At which pressure does the maximum atomic spin moment of Mn2NiAuSb2 (R3m) come to 3.94 μB, within 0.01 μB? Runs with PBEsol in VASP 6.6.1 were made to find out. Only the settings 0, 2, 4, 6 and 8 GPa were available for the runs.

The run at 0 GPa came first and gave 3.98 μB.

With the first run already at the end of the available settings and its result too high, only one side was left to search. The run at 4 GPa followed and gave 3.94 μB.

With this the target was reached within the tolerance. The search took two runs in total.